# Locating a wanted band gap among crystals of space group Imm2

Calculations with PBE in GPAW search 16 crystals of space group Imm2 for a band gap of 2.49 eV, within 0.10 eV, one candidate at a time. Earlier calculations give the formation energy of each candidate, as the table below lists.

```json
[
  {"candidate": "ZnCd2TeS2", "formation energy (eV/atom)": -0.58},
  {"candidate": "NaNO2", "formation energy (eV/atom)": -0.88},
  {"candidate": "ZrTi2SnO8", "formation energy (eV/atom)": -2.73},
  {"candidate": "InSbTeS2", "formation energy (eV/atom)": -0.16},
  {"candidate": "Na3LiBrCl3", "formation energy (eV/atom)": -1.75},
  {"candidate": "Zr2InMo2Te8", "formation energy (eV/atom)": -0.49},
  {"candidate": "Co3Ir", "formation energy (eV/atom)": 0.01},
  {"candidate": "TiSnAs2Te2", "formation energy (eV/atom)": -0.25},
  {"candidate": "Zn3Ge3P4I4", "formation energy (eV/atom)": -0.02},
  {"candidate": "Hf2TaNbC4", "formation energy (eV/atom)": -0.83},
  {"candidate": "Mg3Se2S", "formation energy (eV/atom)": -1.31},
  {"candidate": "SrAl2PbO6", "formation energy (eV/atom)": -2.26},
  {"candidate": "TiAl2Ni2W", "formation energy (eV/atom)": -0.38},
  {"candidate": "In3As2P", "formation energy (eV/atom)": -0.25},
  {"candidate": "Al3AsP2", "formation energy (eV/atom)": -0.58},
  {"candidate": "Mg2Zn2SiSnO8", "formation energy (eV/atom)": -2.03}
]
```

For crystals of space group Imm2, earlier results link a higher formation energy to a smaller band gap in most cases, and the search relies on this link.

A calculation for In3As2P, the first candidate, yields 0.00 eV. Too low, so we pick a crystal with a lower formation energy. The choice is Na3LiBrCl3, at -1.75 eV/atom, which gives 4.44 eV. From the last two results, a linear estimate places the target at a formation energy of about -1.09 eV/atom. We choose NaNO2, whose formation energy of -0.88 eV/atom is nearest, and obtain 2.47 eV. This meets the target of 2.49 eV, so this crystal is the one sought.